## Memo: strain along [010] under uniaxial stress needed to reach a target transverse strain for MnTe (Cmcm)

Question: at which strain along [010] under uniaxial stress does the transverse strain of MnTe (Cmcm) reach 1.2 %, within 0.1 %? Calculations with PBEsol in GPAW are used to answer it. Runs are available only at -2.4, -1.2, +1.2 and +2.4 %.

At +1.2 %, the starting point, the result is -0.5 %. At this stage the value is too low. Given that a crystal that is stretched in one direction usually shrinks across it, -1.2 % is the setting to try. It returns 0.6 %.

On a linear estimate the target lies at about -2.5 %. Running at the nearest available setting, -2.4 %, yields 1.2 %. That is within tolerance of the target, so the search stops here.